The density across crystals that contain tin and how to hit a target

Using GPAW 26.7.0 with PBEsol, we calculate the density of 13 crystals that contain tin one at a time until one comes within 0.2 g/cm³ of 4.3 g/cm³.

The candidates and their known mean atomic mass are as follows.

```
candidate        structure  mean atomic mass (u)
TiSnPb2O6             P4mm                    68
Nb3Sn             P6_3/mmc                    99
MgAuSn        half-Heusler                   113
ZnSnO2              P4/nmm                    54
FePdSn2             P6/mmm                   100
ZnAu2SnS4            I-42m                    88
Sn4Te3S5                Cm                    85
Si5Ge5SnC               Cm                    53
Si5Ge3Sn2               Cm                    60
Ge3Sn2Te3Se2            Cm                   100
Sn3Se2S               Cmmm                    91
SnPF                 P-6m2                    56
SiGe3Sn2              Imm2                    81
```

Earlier results for crystals that contain tin show that those with a higher mean atomic mass mostly have a higher density, which helps guide the choice here. The first candidate is Sn3Se2S, with a density of 5.9 g/cm³. Too high, so a lower mean atomic mass is called for. The next choice is TiSnPb2O6, at 68 u, and it yields 8.6 g/cm³. The outcome for TiSnPb2O6 runs against the rule of thumb, so the mean atomic mass cannot be all that matters. We proceed with the remaining candidates. With the result above the target, we try Si5Ge5SnC, whose mean atomic mass of 53 u is lower. Its result is 4.3 g/cm³. That settles it: this is the crystal the search set out to find.